Here the question is which of 10 selenium-doped crystals has a substitution energy of 1.22 eV, within 0.30 eV. To answer it, I calculate the substitution energy with PBEsol in the unnamed plane-wave code, one crystal at a time.

I start from the distance to the site's neighbours of each candidate, known from earlier calculations:

```
candidate,crystal structure,defect,mean distance to neighbours (Å)
ScVO4,I4_1/amd,"Se-doped, cell of 36 atoms",2.189
YN,rock salt,"Se-doped, cell of 54 atoms",2.634
Ba2IrO4,I4/mmm,"Se-doped, cell of 35 atoms",2.405
MgPt5P,P4/mmm,"Se-doped, cell of 28 atoms",2.494
SiO2,P4_2/mnm,"Se-doped, cell of 24 atoms",1.964
ZnWO4,P2/c,"Se-doped, cell of 24 atoms",2.351
PbTiO3,P4mm,"Se-doped, cell of 40 atoms",2.006
CuInS2,I-42d,"Se-doped, cell of 32 atoms",2.670
MgZn3O4,P3m1,"Se-doped, cell of 32 atoms",2.342
AlIn3BiAs3,Amm2,"Se-doped, cell of 32 atoms",2.686
```

I choose the next candidate using a trend from earlier results: in selenium-doped crystals, a larger distance to the site's neighbours mostly comes with a lower substitution energy. My first calculation is for Se-doped SiO2, and it gives 8.54 eV. The result lies above the target. Next I take Se-doped YN, with a larger distance to the site's neighbours of 2.634 Å, and obtain 1.16 eV. This is the crystal I was looking for, so the search ends here.